### Searching crystals of space group P-3m1 for a target maximum zone-centre phonon frequency without LO shift

We are looking among 13 crystals of space group P-3m1 for one with a maximum zone-centre phonon frequency without LO shift of 369 cm⁻¹, give or take 20 cm⁻¹. Candidates are calculated one by one with SevenNet-0 in SevenNet 0.13.0.

From earlier calculations, the candidates have the following values of volume per atom:

| candidate | volume per atom (Å³) |
|---|---|
| Sc3C2Cl | 14.631 |
| Ce2GdO3 | 15.145 |
| NiPdSn2 | 19.260 |
| Nb4BTe2C | 16.782 |
| ZrHfMo4N6 | 10.760 |
| Zr2VCN2 | 11.438 |
| Ti2InN3 | 10.658 |
| Ti2MoN3 | 9.781 |
| Mo4BP2C | 12.862 |
| FeNiTe2 | 18.182 |
| HfTi2N3 | 10.326 |
| SrLa2Sn3O9 | 15.223 |
| LaYGa2O6 | 13.589 |

Within crystals of space group P-3m1, the maximum zone-centre phonon frequency without LO shift is mostly lower when the volume per atom is larger, based on earlier results. We lean on that here.

First up is Mo4BP2C, with a maximum zone-centre phonon frequency without LO shift of 584 cm⁻¹. Above target, so on to FeNiTe2, where the volume per atom is larger (18.182 Å³). It gives 150 cm⁻¹. A linear estimate from the last two points lands at about 15.497 Å³ for volume per atom. The closest remaining candidate is SrLa2Sn3O9 (15.223 Å³), which gives 570 cm⁻¹. A straight line through the last two results puts the target at a volume per atom of about 16.639 Å³. Of the crystals left, Nb4BTe2C comes nearest, at 16.782 Å³, and it gives 450 cm⁻¹. Closing note on this search. The results so far, read together with the guiding rule, put the volume per atom of the wanted crystal between 16.782 Å³ and 18.182 Å³. Among the candidates not yet tried, none has a volume per atom in that range. Nearest so far: 450 cm⁻¹, for Nb4BTe2C.